**Target minimum optical phonon frequency for HfTiCN (P4/mmm), varying the biaxial strain in the (001) plane**

Goal: find the biaxial strain in the (001) plane at which the minimum optical phonon frequency of HfTiCN (P4/mmm) reaches 217.1 cm⁻¹, within 0.5 cm⁻¹. Calculations with PBE in VASP answer this. Runs are possible only at 0, +0.75, +1.5 and +2.25 %.

The first run, at 0 %, gives 218.3 cm⁻¹.

+0.75 % comes next, because the first run, made at an extreme setting, gave too high a value and left settings on one side only. Result: 215.6 cm⁻¹.

The target of 217.1 cm⁻¹ is bracketed by 0 % and +0.75 %, adjacent settings whose results both fall outside the tolerance. The nearer one is 0 % (218.3 cm⁻¹). By straight-line interpolation the target would be reached at about +0.33 %.